Which of 10 films with (0001) faces has a work function of 4.430 eV, within 0.070 eV? To answer this, the work function is calculated candidate by candidate at the PBEsol level using VASP.

The mean nearest-neighbour distance of each candidate, known from earlier calculations, is listed below.

| candidate | crystal structure | film | mean nearest-neighbour distance (Å) |
|---|---|---|---|
| Pb(0001) | hcp | 8.9 Å | 3.4373 |
| CuRu(0001) | – | 8 Å, Ru at the surface | 2.5234 |
| Ir3W(0001) | P6_3/mmc | 8.8 Å | 2.6318 |
| GaInAu2Sn(0001) | – | 13 Å, Sn at the surface | 2.7058 |
| Ge2Pb3(0001) | – | 15 Å, Ge at the surface | 3.1194 |
| LuAl3(0001) | P6_3/mmc | 9.2 Å | 2.8255 |
| Mg(0001) | hcp | 15.5 Å | 3.1667 |
| CoNiPt(0001) | – | 12 Å, Pt at the surface | 2.4324 |
| Zr3C2(0001) | R-3c | 8.0 Å | 2.2437 |
| LaAu3(0001) | P6_3/mmc | 7.1 Å | 2.9238 |

Previous results for films with (0001) faces reveal an inverse correlation: those with a larger mean nearest-neighbour distance mostly exhibit a smaller work function. This informs the order of evaluation.

The search starts with Pb(0001), yielding 4.160 eV.

With the value too low, a smaller mean nearest-neighbour distance is sought, and Ge2Pb3(0001) (3.1194 Å) is selected. It returns 4.391 eV.

As this matches the target within the tolerance, the crystal sought has been found and the search terminates.